This study identifies, by calculation, the strain along [001] under uniaxial stress required for the volume per atom of TiSi2 (Fddd) to equal 14.200 Å³ within 0.008 Å³. All runs use PBE as implemented in SIESTA 5.4.2. Runs are available exclusively at -1.5, -1, -0.5 and 0 %, and no intermediate settings were examined.

An initial run at 0 % yields 14.248 Å³.

The present value is too high. Because stretching a crystal usually gives it more volume, the appropriate next setting is -0.5 %, and this yields 14.197 Å³.

Agreement with 14.200 Å³ is thus achieved within the tolerance, concluding the search after two runs.